The question here is at which biaxial strain in the (100) plane the volume per atom of La2TaNbO8 (C2) reaches 14.05 Å³, within 0.02 Å³. We answer it with SevenNet-l3i5 calculations in SevenNet. The set of settings that can be run is fixed to -2.25, -1.5, -0.75 and 0 %.

The first run, at 0 %, gives 14.17 Å³. We know that stretching a crystal usually gives it more volume. With the current value too high, the workflow steps to −0.75 % and obtains 14.05 Å³. That is close enough to 14.05 Å³, and the search ends after two runs.